Screening of crystals of space group P3m1 that contain chlorine by mean nearest-neighbour distance

The aim was to find which of 9 crystals of space group P3m1 that contain chlorine had a mean nearest-neighbour distance of 2.36 Å, within 0.02 Å. The mean nearest-neighbour distance was calculated for one candidate at a time with r2SCAN+D3(BJ) in VASP.

The mean atomic mass of each candidate was already known and is listed below.

| candidate | mean atomic mass (u) |
|---|---|
| Lu2Bi2AsCl | 146.4 |
| Y2Bi2NCl | 107.5 |
| SnSbCl | 92.0 |
| Cu2AsCl | 59.4 |
| Y2Bi2PCl | 110.4 |
| Y2Bi2AsCl | 117.7 |
| Cd2AsCl | 83.8 |
| Zn2PCl | 49.3 |
| Y2Bi2SbCl | 125.5 |

Earlier results for crystals of space group P3m1 that contain chlorine showed that those with a higher mean atomic mass mostly had a larger mean nearest-neighbour distance. This guided the choice of candidates.

For Y2Bi2AsCl, the first candidate, the mean nearest-neighbour distance came out as 2.96 Å.

Since the value exceeded the target, Zn2PCl, with its lower mean atomic mass of 49.3 u, was taken next, giving 2.32 Å.

From the last two results, a linear estimate placed the target near a mean atomic mass of 53.6 u. The candidate closest to this, Cu2AsCl with 59.4 u, gave 2.35 Å.

This was the crystal that was sought, and the search stopped after three runs.